**The maximum zone-centre phonon frequency without LO shift of crystals with the rutile structure: selecting a candidate with a desired value**

Among 8 crystals with the rutile structure, a crystal is sought with a maximum zone-centre phonon frequency without LO shift of 496.0 cm⁻¹, within a tolerance of 10.0 cm⁻¹. The maximum zone-centre phonon frequency without LO shift of each candidate is calculated in turn with PBEsol, using GPAW. The table below lists the bulk modulus of each candidate, taken from earlier calculations.

| candidate | bulk modulus (GPa) |
|---|---|
| SnO2 | 194 |
| HfO2 | 227 |
| CoF2 | 120 |
| FeF2 | 113 |
| GeO2 | 242 |
| MgF2 | 100 |
| TiO2 | 229 |
| NiF2 | 127 |

In earlier results for crystals with the rutile structure, the bulk modulus and the maximum zone-centre phonon frequency without LO shift mostly rise together, those with a higher bulk modulus having a higher maximum zone-centre phonon frequency without LO shift. This serves as a guide to the choice.

1. The first candidate is SnO2, for which the maximum zone-centre phonon frequency without LO shift comes out as 736.7 cm⁻¹.
2. The result lies above the target. A candidate with a lower bulk modulus is therefore selected, namely MgF2, at 100 GPa, and its calculation yields 505.0 cm⁻¹.

This crystal is therefore the one sought, and the search ends.